Goal: find the share of Cr replaced by Mo that gives NbCr2 (cubic Laves) a transverse speed of sound of 1.940 km/s, to within 0.030 km/s. Method: PET-OMat-S in UPET. Only 25, 50, 75 and 100 % can be used as settings.

We start at 25 %. The result is 2.523 km/s. The first run used the setting at one end of the range, and its value came out too high. Only settings on one side remain, so 75 % is next. It gives 2.195 km/s. The value moved the right way. It is still short of the target. At 100 %, further on, it is 1.943 km/s. The tolerance is met, and no further run is needed.